The question is which share of S replaced by Se gives SnS2 (CdI2 type) a volume per atom of 23.48 Å³, to within 0.20 Å³, and it is answered by r2SCAN+rVV10 calculations in the unnamed plane-wave code. Calculations are available only at 0, 12.5, 50, 87.5 and 100 %, so the answer has to be chosen from among these settings.

At 100 %, the first run gives a value of 26.33 Å³.

We started at one end of the available settings, and the value there is too high. Only the settings on the opposite side can help, so the next run uses 50 % and yields 24.75 Å³.

Taking the last two runs as points on a straight line puts the target at roughly 10 %. Running at 12.5 %, as near to that as the settings allow, gives 23.52 Å³.

The result agrees with 23.48 Å³ to within the tolerance, and no further runs are needed.